To find which of 10 single layers reaches a band gap of 1.809 eV to within 0.090 eV, candidates were calculated in turn using vdW-DF-cx as implemented in VASP 6.6.1.

The table below lists the candidates together with their mean nearest-neighbour distance, taken from earlier calculations.

```json
[
  {"candidate": "GeSnTe4", "mean nearest-neighbour distance (Å)": 2.8546},
  {"candidate": "GeSb2Te3S", "mean nearest-neighbour distance (Å)": 2.8747},
  {"candidate": "CdSnTe2", "mean nearest-neighbour distance (Å)": 2.8225},
  {"candidate": "GeSnS4", "mean nearest-neighbour distance (Å)": 2.4652},
  {"candidate": "SnO", "mean nearest-neighbour distance (Å)": 2.1410},
  {"candidate": "BN", "mean nearest-neighbour distance (Å)": 1.4504},
  {"candidate": "CdSnS2", "mean nearest-neighbour distance (Å)": 2.5029},
  {"candidate": "CdSnSe2", "mean nearest-neighbour distance (Å)": 2.6387},
  {"candidate": "GeSnSe4", "mean nearest-neighbour distance (Å)": 2.6136},
  {"candidate": "InSbSe3", "mean nearest-neighbour distance (Å)": 2.7674}
]
```

In earlier results for single layers, the band gap mostly falls as the mean nearest-neighbour distance rises, and this relation guided which candidate came next.

A calculation for InSbSe3, the first candidate, yields 0.722 eV.

This is too low, so a crystal with a smaller mean nearest-neighbour distance is taken next: CdSnS2, with a mean nearest-neighbour distance of 2.5029 Å. It gives 1.824 eV.

This crystal is therefore the one that was sought, and the search ended there.